For ZrHfNbVO8 (I-4), we look for the pressure at which the volume per atom equals 10.61 Å³ to within 0.01 Å³. Each run uses r2SCAN+D3(BJ) in the unnamed plane-wave code. We can run the calculation at 0, 1.5, 3, 4.5 and 6 GPa, but not at any other setting.

Starting from 0 GPa, the calculation returns 10.69 Å³. Setting 3 GPa is tried next and gives 10.53 Å³. The choice follows from the last result being too high, since pressure lowers the volume per atom. From the last two runs, a linear estimate gives 1.5 GPa. At 1.5 GPa, the closest available setting, the result is 10.61 Å³. That meets the target of 10.61 Å³ within the tolerance. The search ends after three runs.